## Tuning the minimum direct gap of ZnCd2Te3 (Cmc2_1) by biaxial strain in the (010) plane

The question is which biaxial strain in the (010) plane gives ZnCd2Te3 (Cmc2_1) a minimum direct gap of 2.373 eV, allowing a deviation of 0.010 eV. I answer it with GPAW 26.7.0, at the PBE0@PBE level. Before these calculations I relaxed the crystal structures with a different method, PBEsol. Calculations can be done at -1, 0, +1 and +2 % and at no other settings.

Beginning with 0 %, I get 2.322 eV. This lies too low, but from one point I cannot tell which way the setting should move. A second run at -1 % gives 2.376 eV. This is within the tolerance, so I stop here. By interpolating between the runs I estimate that exactly 2.373 eV is reached at about -0.94 %.